This search finds the pressure that brings the density of Sr2Tl2PN (Pmmm) to 5.98 g/cm³, with a tolerance of 0.02 g/cm³. All runs were done with PBE in SIESTA. For this question, the choice is limited to 0, 0.5, 1 and 2 GPa, since those are the only settings at which runs are possible.

At 0.5 GPa, the result is 6.01 g/cm³.

The current value is too high, and pressure raises the density. This points to 0 GPa as the next setting. The run gives 5.92 g/cm³.

Neither 0 GPa nor 0.5 GPa gives a result within the tolerance, although the target of 5.98 g/cm³ falls between them and no setting lies in between. The nearer one is 0.5 GPa, with 6.01 g/cm³. Linear interpolation suggests the target would be reached at about 0.33 GPa.